Calculations with PBE in the unnamed code serve to find the pressure that brings the lattice parameter a of CoRuSi4 (P4/mmm) to 3.6982 Å, to within 0.0060 Å. Calculations are available only at 0, 4, 8 and 16 GPa, so the answer must be chosen from these settings.

A first calculation at 0 GPa yields 3.7596 Å.
The value so far is too high. Since pressure usually shortens the lattice parameters, the next run uses 8 GPa, which gives 3.6940 Å.
This agrees with the target of 3.6982 Å within the tolerance, so the search ends after two runs.
Interpolating between the calculated settings, 3.6982 Å itself corresponds to roughly 7.49 GPa.